At what biaxial strain in the (110) plane does the volume per atom of InAgS2 (I-42d) reach 23.62 Å³, within 0.03 Å³? This is determined by calculations with PBEsol in the unnamed code. Only the settings -3, -2, -1 and 0 % are available for runs.

The first run, at -3 %, gives 23.18 Å³. The value obtained is too low. Physically, stretching a crystal usually gives it more volume. The search accordingly proceeds to -2 %, with a result of 23.41 Å³. A straight line through the last two runs reaches the target at about -1.1 %. The nearest setting available is -1 %, which gives 23.63 Å³. The result lies within the tolerance of the target value, so the search is complete after three runs.